Question: which of 9 films that contain arsenic has an electron affinity of 4.545 eV, within 0.030 eV? The electron affinity is calculated one candidate at a time with PBE in GPAW 26.7.0 with local orbitals. The calculations used structures previously relaxed with PBEsol. The table lists the band gap of each candidate, taken from earlier calculations.

```
candidate         crystal structure    film  band gap (eV)
CdGeAsP(11-20)                  R3m   4.1 Å           1.17
Ga2AsP(11-20)                  P3m1   9.8 Å           1.43
Ga2SbAs(11-20)                  R3m  10.4 Å           0.54
Al3Ga2As2P3(010)                 Cm   3.9 Å           2.00
Al2GaAsP2(010)                 Imm2   5.9 Å           0.28
Al3SbAs2(100)                  Imm2   8.3 Å           1.05
GaInAsN(11-20)                 P3m1   5.6 Å           0.51
CdSnAs2(110)                  I-42d   8.6 Å           0.65
In3SbAs2(11-20)                P3m1   8.8 Å           0.87
```

Earlier results for films that contain arsenic show that those with a larger band gap mostly have a smaller electron affinity. This guides the choice of the next candidate.

1. The search starts at Al3Ga2As2P3(010), which gives an electron affinity of 3.559 eV.
2. Too low. CdSnAs2(110), whose band gap is 0.65 eV, is smaller in band gap and gives 4.190 eV.
3. The result is too low. Moving to a smaller band gap, Al2GaAsP2(010) at 0.28 eV gives 4.888 eV.
4. Linear estimate: target near band gap 0.46 eV. GaInAsN(11-20), at 0.51 eV, is closest among those left and gives 4.547 eV.

This crystal is the one that was looked for, and the search ends.